Our task is to find, among 11 films that contain indium, a crystal with a surface energy of 0.71 J/m², within 0.07 J/m². Each candidate gets its own PET-OMAD-S+D3(BJ) calculation in UPET 0.3.1. From earlier calculations we already have the mean nearest-neighbour distance of each candidate, and we put them in a table.

| candidate | crystal structure | film | mean nearest-neighbour distance (Å) |
|---|---|---|---|
| AlGaInN3(001) | P2_1 | 9.8 Å | 1.8970 |
| GaIn2AsP2(010) | Imm2 | 8.2 Å | 2.4555 |
| GaInO3(11-20) | R3c | 7.9 Å | 1.9486 |
| AlInP2(100) | Pmn2_1 | 4.0 Å | 2.3541 |
| YScInN3(11-20) | P3m1 | 10.1 Å | 2.1704 |
| AlInO3(10-10) | P6_3/mmc | 8.5 Å | 1.9016 |
| AlGaInAs3(010) | Imm2 | 6.2 Å | 2.4780 |
| InAs(110) | zinc blende | 8.6 Å | 2.6096 |
| SrIn2P2(11-20) | P6_3/mmc | 4.1 Å | 2.5790 |
| InP(10-10) | wurtzite | 10.8 Å | 2.4934 |
| In2AsP(11-20) | R3m | 4.2 Å | 2.5332 |

Here the mean nearest-neighbour distance helps us. For films that contain indium, earlier results show that a larger mean nearest-neighbour distance mostly means a lower surface energy, so we pick candidates accordingly.

First up is YScInN3(11-20). It comes out at 2.66 J/m². That lands too high. We choose SrIn2P2(11-20), which has a larger mean nearest-neighbour distance of 2.5790 Å, and get 0.95 J/m². Since we're above the target, we try InAs(110), with its larger mean nearest-neighbour distance of 2.6096 Å. It gives 0.77 J/m². This crystal fits 0.71 J/m², and the search ends here after three runs.